Question: which of 10 crystals that contain mercury has a formation energy of 0.0954 eV/atom, within 0.0100 eV/atom? The formation energy is calculated with PBE in CP2K 2026.2, one candidate at a time.

The mean atomic mass is known for all candidates and is given here.

| candidate | mean atomic mass (u) |
|---|---|
| AgAuHg6 (R-3m) | 188.5 |
| CdHgSeS (P222) | 106.0 |
| Zn2Hg2Te3Se (Pmm2) | 124.2 |
| Hg8Te3Se2S3 (Pm) | 140.1 |
| HgCdSe2 (Pmn2_1) | 117.7 |
| Hg7Te5Se2 (R3m) | 157.1 |
| CdHgTeSe (R3m) | 129.9 |
| MnHg5Te4Se2 (Cm) | 143.9 |
| Sc4HgPb (P-6m2) | 97.9 |
| ZnCd2HgSe3S (Pm) | 95.0 |

Trend for crystals that contain mercury: higher mean atomic mass, mostly higher formation energy. Used to guide the search.

Sc4HgPb is calculated first. It gives −0.3600 eV/atom.

Too low, so the search moves to a higher mean atomic mass. Hg7Te5Se2 has 157.1 u and gives −0.1744 eV/atom.

Too low. Next is a crystal with a higher mean atomic mass, AgAuHg6 at 188.5 u. Result: 0.0887 eV/atom.

That matches 0.0954 eV/atom. Search done after three runs.